Finding the biaxial strain in the (0001) plane that gives GeBi4Te7 (P-3m1) a desired band gap

At which biaxial strain in the (0001) plane does the band gap of GeBi4Te7 (P-3m1) come to 0.217 eV, within 0.008 eV? We settle this by calculations with LDA in GPAW. These calculations start from structures previously relaxed with rev-vdW-DF2. Calculations are available only at the following settings: 0, +1, +2 and +3 %.

Starting at 0 %, the result is 0.336 eV. Starting at the limit of the range, the first run gave too high a value. The remaining settings all lie on one side of it. Of these, +1 % comes next. Its run gives 0.284 eV.

A straight line through the last two runs reaches the target at about +2.3 %. The nearest available setting is +2 %, which gives 0.240 eV. The last step went the right way but not far enough, so we go on to +3 %, which gives 0.202 eV. Neither +2 % nor +3 % gives a result within the tolerance, although the target of 0.217 eV lies between their results. Since they are neighbouring settings, there is nothing left to try. We report +3 % as the closest, with 0.202 eV, and note that a straight line between the two results reaches the target near +2.6 %.